# Searching crystals of two elements for a wanted volume per atom

Out of 11 crystals of two elements, which one has a volume per atom of 16.56 Å³ (within 0.40 Å³)? To find out, we calculated the volume per atom for the candidates one after the other, using SevenNet-l3i5 in SevenNet 0.13.0. Here is the mean atomic mass of each candidate, which is known before the search starts.

| candidate | structure | mean atomic mass (u) |
|---|---|---|
| ScNi2 | cubic Laves | 54 |
| GdS | rock salt | 95 |
| CuRu3 | P4/mmm | 92 |
| Cd5Cu2 | P6_3/mmc | 98 |
| RhRu2 | Immm | 102 |
| Mn4N | Pm-3m | 47 |
| Ti2N | I4_1/amd | 37 |
| La5Sn3 | P6_3/mcm | 131 |
| Ru5Re | P-62m | 115 |
| NbP | I4_1md | 62 |
| TaMo4 | Fmmm | 113 |

To pick candidates, we used a trend from earlier results for crystals of two elements. There, a higher mean atomic mass mostly comes with a larger volume per atom.

First we calculated RhRu2: 14.01 Å³. That falls short of the target. Moving to a higher mean atomic mass, we tried TaMo4 at 113 u, which gives 16.30 Å³. That is close enough, so this is the one.